**The density of Si2GeSn (P-4m2) as a function of biaxial strain in the (001) plane: locating the target**

We want the biaxial strain in the (001) plane at which the density of Si2GeSn (P-4m2) comes to 4.088 g/cm³, give or take 0.004 g/cm³, and we are finding it with CHGNet 0.3.0 in the chgnet package. For now, the set of settings we can run is limited to -2, -1, 0, +1 and +2 %.

We started at 0 % and got 4.137 g/cm³. So far the result is too high. Since stretching a crystal usually lowers its density, we moved to +1 % next, and that gave 4.108 g/cm³. Following a straight line through the last two runs, the target should be near +1.7 %. At +2 %, the nearest setting available, we get 4.091 g/cm³. We are now within the tolerance of the target, so no further runs are needed. In total the search took three runs.